### Finding the share of Ta replaced by V at which Ta2O5 (C2/c) has the density we want

Here is the question. At which share of Ta replaced by V does the density of Ta2O5 (C2/c) reach 5.1 g/cm³, within 0.2 g/cm³? We answer it with CHGNet 0.3.0 calculations in the chgnet package. Nothing between the listed points is computed. The available settings are 0, 25, 50, 75 and 100 %.

The search begins at 25 %, which gives 7.4 g/cm³.

Too high. With only one point, the direction is unclear. A second run at 0 % gives 8.4 g/cm³.

Draw a straight line through the last two runs. It hits the target at about 83 %. The nearest setting we can use is 75 %, and it gives 5.1 g/cm³.

This is close enough to 5.1 g/cm³. We are done, after three runs.